Worked example: searching films with (11-20) faces that contain selenium for a target ionisation energy

Here is a search problem. Which of these 12 films with (11-20) faces that contain selenium has an ionisation energy of 5.638 eV to within 0.050 eV? We answer it with GPAW at the PBE level, one candidate after another. A relaxation with PBEsol provided the crystal structures for these calculations. Here is the band gap of each candidate, taken from earlier calculations.

| candidate | crystal structure | film | band gap (eV) |
|---|---|---|---|
| Hg3Te2Se(11-20) | P3m1 | 9.1 Å | 0.686 |
| Cd2SeS(11-20) | R-3m | 7.8 Å | 0.173 |
| Mg4TeSeS2(11-20) | P3m1 | 10.5 Å | 2.291 |
| Hg2SeS(11-20) | P3m1 | 8.5 Å | 0.949 |
| ZnHgSe2(11-20) | P3m1 | 6.2 Å | 1.569 |
| Cd2HgTe2Se(11-20) | P3m1 | 9.0 Å | 1.143 |
| PtTeSe(11-20) | P3m1 | 3.9 Å | 0.334 |
| ZnCdSe2(11-20) | R3m | 4.1 Å | 2.121 |
| SnPbSe2(11-20) | R-3m | 8.5 Å | 0.813 |
| MgHg2SeS2(11-20) | P3m1 | 8.4 Å | 1.288 |
| Zn5Si5Se2C5S3(11-20) | – | 8 Å, Se at the surface | 0.822 |
| Sn2TeSe(11-20) | R-3m | 4.3 Å | 1.063 |

This trend holds for films with (11-20) faces that contain selenium in earlier results: a larger band gap mostly comes with a higher ionisation energy. It helps us decide which candidate to try.

The first candidate is Sn2TeSe(11-20). Its ionisation energy comes out as 4.728 eV.

This is too low, so a crystal with a larger band gap is chosen next: ZnCdSe2(11-20), with a band gap of 2.121 eV. It gives 5.742 eV.

That's above the target. Next is ZnHgSe2(11-20), whose band gap is smaller at 1.569 eV, and it gives 5.662 eV.

The result is close enough, so the search can stop here with this crystal.